There are 11 crystals of space group I-4m2 that contain arsenic to choose from. The aim is a density of 5.28 g/cm³, within 0.09 g/cm³. Candidates are calculated one after the other with PBE in Quantum ESPRESSO 7.5.

We know the mean atomic mass of each candidate in advance. The table shows these values.

| candidate | mean atomic mass (u) |
|---|---|
| Ga3AsP2 | 57.7 |
| AlGa2As2P | 57.9 |
| Ga3AsN2 | 52.0 |
| GaIn2As2P | 80.0 |
| GaIn2SbAs2 | 95.2 |
| Al3As2P | 43.6 |
| In3AsP2 | 80.2 |
| Sc2AsPO8 | 27.0 |
| Al3AsP2 | 36.3 |
| In3As2P | 87.5 |
| In3SbAs2 | 102.7 |

Within crystals of space group I-4m2 that contain arsenic, crystals with a higher mean atomic mass mostly show a higher density. This comes from earlier results. It guides which candidate we try.

First, AlGa2As2P is calculated. Its density is 4.24 g/cm³.

This result is too low. A crystal with a higher mean atomic mass is tried next. That is In3As2P, with a mean atomic mass of 87.5 u. It gives 5.10 g/cm³.

Drawing a straight line through the two latest results gives a mean atomic mass of about 93.7 u. The nearest candidate left is GaIn2SbAs2, with a mean atomic mass of 95.2 u. Its result is 5.31 g/cm³.

The value meets the target of 5.28 g/cm³. The search ends with this crystal.